A worked search: minimum direct gap across crystals of three elements

The task is to find which of 13 crystals of three elements has a minimum direct gap of 0.9 eV, within 0.1 eV. We shall calculate the minimum direct gap with BLYP+D3 in SIESTA, taking one candidate after another. Note for beginners: the structures were not relaxed with the same method. That step was done beforehand with PBEsol.

The following table gives the mean atomic mass of each candidate. These values are already known.

```
candidate,structure,mean atomic mass (u)
Al5In3As8,Cm,67.42
Al5In3P8,Cm,45.45
Ga3AlAs4,Pm,66.98
Al3GaSb4,R3m,79.71
InAlN2,P3m1,42.45
Al5In3Sb8,Cm,90.84
Al5In3N8,Cm,36.96
BaGa2As2,P2_1/c,85.32
GeSiC2,R3m,31.18
BPO4,P3_121,17.63
AlInO3,R3c,37.96
Na2CuP,Cmcm,35.12
Ga3AlN4,P3m1,36.52
```

In earlier results for crystals of three elements, the mean atomic mass and the minimum direct gap mostly move in opposite directions, with a higher mean atomic mass going with a smaller minimum direct gap. This tells us which candidate to pick.

The search starts with BaGa2As2, for which we obtain 1.5 eV. We are above the target, so we go to Al5In3Sb8, whose mean atomic mass is higher at 90.84 u. This gives 0.8 eV. This is within the tolerance, so this crystal is the one we were looking for.